The target here is a density of states near the Fermi level of 1.111 states/eV per atom for ZrV2 (cubic Laves), accepted within 0.020 states/eV per atom. Runs at different values of the share of V replaced by Zn are calculated with LDA in GPAW 26.7.0 until one meets it. The calculations start from structures that were relaxed earlier with PBE. Runs are available only at the following settings: 0, 25, 50 and 75 %.

A first run is made at 0 %. It gives 1.818 states/eV per atom.
With the first run at the edge of the available settings already too high, the search can only continue in one direction. It proceeds to 25 %, where the result is 1.474 states/eV per atom.
A straight line through the last two runs reaches the target at about 51 %. The nearest available setting is 50 %, which gives 1.157 states/eV per atom.
The change was in the right direction but too small. Moving further, to 75 %, gives 1.099 states/eV per atom.
This value matches 1.111 states/eV per atom within the tolerance, which ends the search.